This section describes a search among 10 crystals that contain lanthanum for a Young's modulus of 72.8 GPa (tolerance 8.0 GPa). Candidates were calculated sequentially with MACE-MPA-0 in MACE 0.3.16.

For reference, the values of mean nearest-neighbour distance obtained in earlier calculations are summarised below for all candidates.

| candidate | structure | mean nearest-neighbour distance (Å) |
|---|---|---|
| LaPbBi2 | P4/mmm | 3.498 |
| La4AlGa3O12 | R-3 | 2.058 |
| LaYTa2O8 | C2 | 1.991 |
| LaAgBiSb | P4/nmm | 3.103 |
| Li2LaCd | Heusler | 3.124 |
| Ba3LaBi2 | Immm | 3.586 |
| LaYAl2O6 | R-3 | 2.006 |
| La4Zr2SiO12 | R-3 | 2.054 |
| La2ScGaO6 | P4/mmm | 2.128 |
| La3PrCl4O4 | I4mm | 2.633 |

For crystals that contain lanthanum, earlier calculations indicate that the Young's modulus is mostly lower where the mean nearest-neighbour distance is larger. This relation informed the order in which candidates were examined.

Starting with LaYAl2O6, the calculated Young's modulus is 286.3 GPa.

Since the result is too high, a candidate with a larger mean nearest-neighbour distance was selected, namely LaPbBi2 (3.498 Å), which gives 22.5 GPa.

Joining the last two points by a straight line suggests a mean nearest-neighbour distance of roughly 3.214 Å. We therefore calculated Li2LaCd (3.124 Å), the closest of those left, obtaining 24.0 GPa.

The result is under the target, so we moved to La3PrCl4O4, a crystal with a smaller mean nearest-neighbour distance (2.633 Å). Its value is 79.4 GPa.

The search thus ends with this crystal, whose value agrees with the target of 72.8 GPa within the tolerance.